**A search through crystals that contain sodium for a given mean nearest-neighbour distance**

The task is to pick out, among 15 crystals that contain sodium, one with a mean nearest-neighbour distance of 3.034 Å, within 0.050 Å. Each candidate is calculated in turn with PBE in SIESTA. The following table gives the known mean atomic mass for every candidate.

| candidate | mean atomic mass (u) |
|---|---|
| RbNaH2O2 (Pm) | 24 |
| Na2NiH4Se2O10 (P-1) | 22 |
| KNaH2 (P4/mmm) | 16 |
| NaPN2 (I-42d) | 20 |
| NaBeAs (P6_3/mmc) | 36 |
| K5NaAu2O2 (I4/mmm) | 64 |
| Na2LiC3N3O3 (Cm) | 15 |
| Na6ZnTl2 (C2/m) | 68 |
| NaTaSO2 (P4/mmm) | 54 |
| Na2WS4 (spinel) | 51 |
| NaCu4Bi2 (R-3m) | 99 |
| NaSr2CBr (P4mm) | 58 |
| Na3VP2Cl2 (Fmm2) | 32 |
| Na4IrO4 (I4/m) | 39 |
| Na3AuO (Pm-3m) | 56 |

In earlier calculations on crystals that contain sodium, a higher mean atomic mass has mostly been accompanied by a larger mean nearest-neighbour distance, which gives the search a sensible direction.

The calculation begins with Na3VP2Cl2 and returns 2.443 Å. The value lies below the target. A higher mean atomic mass is needed, and NaSr2CBr, with 58 u, gives 2.745 Å. That is too low, so the next candidate should have a higher mean atomic mass: Na6ZnTl2, with 68 u. It gives 3.063 Å. This is within the tolerance of the target value, so this crystal is the answer.